Screening crystals of four elements for a target minimum direct gap

Among 11 crystals of four elements, one with a minimum direct gap of 1.5 eV (within 0.1 eV) is sought. Candidates are calculated one after the other with PBEsol in SIESTA. From earlier calculations, formation energy is available for every candidate and is given in the table below.

```json
[
  {"candidate": "AlGa3InN5", "structure": "R3m", "formation energy (eV/atom)": -0.74},
  {"candidate": "Zn2AlCuS4", "structure": "I-42m", "formation energy (eV/atom)": -0.83},
  {"candidate": "BaMg2Hg3O6", "structure": "C2/m", "formation energy (eV/atom)": -1.57},
  {"candidate": "TaPb2BiO6", "structure": "I4/m", "formation energy (eV/atom)": -1.83},
  {"candidate": "NaYZr2O6", "structure": "Pmm2", "formation energy (eV/atom)": -3.33},
  {"candidate": "Zn4CdTe4S", "structure": "Imm2", "formation energy (eV/atom)": -0.33},
  {"candidate": "MgSn2Pb3Te6", "structure": "C2/m", "formation energy (eV/atom)": -0.44},
  {"candidate": "La2HfZnO6", "structure": "Fm-3m", "formation energy (eV/atom)": -3.08},
  {"candidate": "Zn2CdHgSe4", "structure": "P3m1", "formation energy (eV/atom)": -0.47},
  {"candidate": "AlGaInP3", "structure": "P3m1", "formation energy (eV/atom)": -0.36},
  {"candidate": "ZrAl2PbO6", "structure": "R32", "formation energy (eV/atom)": -2.68}
]
```

Previous results on crystals of four elements were used as a guide. For these, a higher formation energy has mostly been accompanied by a smaller minimum direct gap. Starting with ZrAl2PbO6, a value of 2.8 eV is found. The value is too high. A candidate with a higher formation energy, BaMg2Hg3O6 at -1.57 eV/atom, was calculated next and yields 2.1 eV. A linear estimate from the last two results places the target near a formation energy of -0.62 eV/atom. The closest remaining candidate is AlGa3InN5, at -0.74 eV/atom, which gives 0.8 eV. A straight line through the last two results puts the target at a formation energy of about -1.19 eV/atom. Of the remaining candidates, Zn2AlCuS4 comes nearest (-0.83 eV/atom), and it gives 1.9 eV. No crystal meeting the criterion was identified in four runs. The required formation energy is estimated to lie between -0.83 eV/atom and -0.74 eV/atom, judging from the results obtained and the rule followed in the search. None of the candidates not yet computed has a value in that range. The best result was recorded for Zn2AlCuS4: 1.9 eV.